At which biaxial strain in the (010) plane does the in-plane stress of Sc2PBr2Cl (Pmmm) reach 2.92 GPa, within 0.30 GPa? This is answered here by calculations with PET-OMat-S in UPET 0.3.1. Keep in mind that runs exist only for -2, -1, +1 and +2 %, so the answer must be one of these settings.

We begin at -2 %, where the calculation gives -3.21 GPa. The value so far is too low. Since more stretching needs more tensile stress, the next setting to try is +1 %, which gives 1.47 GPa. A linear estimate from the last two results puts the target near +1.9 %. We run the closest available setting, +2 %, and obtain 2.80 GPa. The value is within the tolerance, which completes the search after three runs.

For reference, the runs described in this section are listed below in the order they were performed.

```
strain (%)  in-plane stress (GPa)
-2                          -3.21
1                            1.47
2                            2.80
```